**The minimum direct gap of crystals that contain cadmium and the search for a specified value**

Which of 12 crystals that contain cadmium has a minimum direct gap of 1.79 eV, to within 0.08 eV? To answer this, candidates are calculated one after another with r2SCAN in VASP 6.6.1.

Values of the formation energy from earlier calculations are listed below for all candidates.

| candidate | formation energy (eV/atom) |
|---|---|
| ZnCd3Te4 (P-43m) | -0.557 |
| RbCdCO3F (P-6m2) | -1.903 |
| ZnCd3S4 (P3m1) | -0.816 |
| CdAg2SiTe4 (I-4) | -0.228 |
| YNbCd2O6 (Cc) | -2.455 |
| CdS (wurtzite) | -0.798 |
| CdHgS2 (R3m) | -0.493 |
| AlCd2AgS4 (I-42m) | -0.860 |
| La2CdS4 (spinel) | -1.927 |
| ZnCd4Te4Se (R3m) | -0.583 |
| MgCdS2 (R3m) | -1.221 |
| CdCu2GeSe2S2 (C2) | -0.471 |

Earlier results for crystals that contain cadmium show that those with a higher formation energy mostly have a smaller minimum direct gap. This guides the choice of candidates.

The first candidate is CdHgS2, with a calculated minimum direct gap of 0.50 eV.

This is too low, so a crystal with a lower formation energy is taken next. The choice is RbCdCO3F, with a formation energy of -1.903 eV/atom, and it gives 2.38 eV.

The last two results, joined by a straight line, point to a formation energy of about -1.461 eV/atom. Calculation for the nearest remaining candidate, MgCdS2 with -1.221 eV/atom, returns 2.42 eV.

The value obtained for MgCdS2 runs counter to the rule of thumb and lies further from the target. Other influences besides the formation energy are thus at work, and the search goes on. Since the result is too high, the search moves to a higher formation energy. The candidate ZnCd4Te4Se, whose formation energy is -0.583 eV/atom, gives 0.87 eV.

Drawing a straight line through the two most recent results, one expects the target at a formation energy of roughly -0.962 eV/atom. Among those left, AlCd2AgS4 (-0.860 eV/atom) is nearest, and its result is 1.84 eV.

This crystal therefore meets the target of 1.79 eV, and the search concludes after five runs.